## Search for the biaxial strain in the (010) plane that yields a specified volume per atom in ReB4 (Immm)

Calculations with MACE-MPA-0, performed in MACE, are used to find the biaxial strain in the (010) plane that brings the volume per atom of ReB4 (Immm) to 8.512 Å³ within 0.010 Å³. Runs are possible at 0, +0.75, +1.5 and +2.25 % only, and no other settings were considered.

A first run at 0 % gives 8.438 Å³.
The last value was found to be too low. This points to the side of +1.5 %, because stretching a crystal usually gives it more volume, and a value of 8.586 Å³ was obtained with that setting.
The straight line through the two latest values crosses the target at roughly +0.75 %. Accordingly, +0.75 % is chosen as the nearest available setting, and 8.511 Å³ is obtained.
This meets the target: at +0.75 %, 8.511 Å³ is obtained.